Locating the pressure at which Sr2CeWS6 (P4/mmm) attains a given lattice parameter c

The aim here is to find the pressure for which Sr2CeWS6 (P4/mmm) has a lattice parameter c of 9.85 Å, within 0.01 Å, using PBEsol calculations in GPAW. Runs are limited to 0, 2, 4 and 8 GPa, and no intermediate settings are available.

The initial calculation at 0 GPa yields 9.92 Å.

So far the value is too high. It is known that pressure usually shortens the lattice parameters. The search therefore moves to 4 GPa, which gives 9.79 Å.

A linear estimate from the last two results places the target near 2.2 GPa. We therefore run at 2 GPa, the closest available setting, and obtain 9.85 Å.

The result is within the tolerance of the target value, so no further runs are needed.